The aim is to determine the biaxial strain in the (100) plane for which ScAl2Ga2InN6 (Cm) attains a minimum direct gap of 2.120 eV, within a tolerance of 0.010 eV. The calculations are carried out in CP2K with LDA. The crystal structures had been relaxed with r2SCAN before these calculations were performed. Calculations are available only at the following settings: -0.5, 0, +0.5 and +1 %.

The first run, at 0 %, gives 2.141 eV.

The result lies above the target. To establish the direction of the trend, a second run is performed at -0.5 %, with the result 2.149 eV.

From the last two runs, a linear estimate puts the target at about +1.31 %. Of the settings available, +1 % lies closest, and there the result is 2.022 eV.

Since the target falls between the values obtained at 0 % and +1 %, an intermediate setting, +0.5 %, is tried next. The result is 2.092 eV.

The search ends without a setting that satisfies the tolerance. The results for 0 % and +0.5 %, which are adjacent among the available settings, bracket the target of 2.120 eV, yet both fall outside the tolerance. The nearest result is 2.141 eV, at 0 %. A straight line between the two points meets the target at approximately +0.21 %.